Here, 11 crystals of space group Fm-3m are candidates, and the task is to find one whose maximum atomic spin moment is 1.7 μB, within 0.2 μB. Maximum atomic spin moment is calculated for each in turn with PBE+U in VASP.

Each candidate's volume per atom, known from earlier calculations, is given in the following table.

| candidate | volume per atom (Å³) |
|---|---|
| Gd6Mg7Cu16 | 18.1 |
| Ca2NiMoO6 | 12.0 |
| Ba2VIrO6 | 12.9 |
| K2LiFeF6 | 13.5 |
| Eu6Al16Pd7 | 19.2 |
| Tl3NiF6 | 17.3 |
| Sr2MnBiO6 | 13.8 |
| K2LiNiF6 | 13.1 |
| Eu2LuTaO6 | 14.3 |
| KCrTl2F6 | 18.2 |
| Gd6Cu16Ge7 | 16.4 |

Guiding the choice here is a trend from earlier results for crystals of space group Fm-3m, in which a larger volume per atom mostly comes with a larger maximum atomic spin moment.

1. First, KCrTl2F6 is calculated, giving 2.9 μB.
2. Too high. Next comes Tl3NiF6, whose volume per atom is smaller at 17.3 Å³, and it gives 1.8 μB.

This matches the target of 1.7 μB within the tolerance, and after two runs the crystal sought has been found.